Share of In replaced by Sc and the density of In2O3 (R-3c)

We seek the share of In replaced by Sc at which In2O3 (R-3c) has a density of 7.0 g/cm³, within 0.2 g/cm³. The answer comes from PBE calculations in the unnamed code. The calculations can be done at 0, 25, 50, 75 and 100 % only.

First, a run at 50 %. It gives 5.5 g/cm³. This lies below the target. To learn which way to go, a second run follows at 0 %. It yields 7.0 g/cm³. The result lies within the tolerance. No further runs are needed.